This search looked for a volume per atom of 20.0 Å³, within 0.4 Å³, among 8 crystals of space group R-3m. The volume per atom was computed candidate by candidate with PBE in VASP. Known values of the mean atomic mass for the candidates were as follows.

```
candidate	mean atomic mass (u)
Ca2B	30
PtSn2Te3	136
Al2In3	80
AlN	20
HgSbSe2	120
Te	128
MgCd2Te3	105
Al3Se2	48
```

The search drew on earlier results for crystals of space group R-3m, in which a higher mean atomic mass mostly coincided with a larger volume per atom. For PtSn2Te3, the first candidate, the result was 29.6 Å³. Too high. A lower mean atomic mass was sought, and Al2In3, at 80 u, gave 24.0 Å³. A straight line through the last two results put the target at a mean atomic mass of about 40 u. Of the remaining candidates, Al3Se2 came nearest (48 u) and gave 20.2 Å³. With this result inside the tolerance, the crystal was identified and no further candidates were examined. The search used three runs.